This search looks for the biaxial strain in the (001) plane giving NbRuO4 (Cmmm) a strain normal to the plane of 1.87 %, with a tolerance of 0.20 %. Each run is a MACE-MPA-0 calculation in MACE 0.3.16. For reference, the available settings are -2.4, -1.2, +1.2 and +2.4 %, and no others.

Starting at +1.2 %, the result is -1.13 %.

Because a crystal that is stretched in a plane usually gets thinner across it, and the current value is too low, -1.2 % is the setting to try next. It gives 1.14 %.

By a linear estimate the target sits at about -2.0 %, so the next run is at the nearest available setting, -2.4 %. Result: 2.27 %.

Search ends without a match. The target of 1.87 % falls between the results for -2.4 % and -1.2 %, adjacent settings, and both miss by more than the tolerance. Best available: -2.4 %, giving 2.27 %. Linear interpolation puts the target at roughly -2.0 %.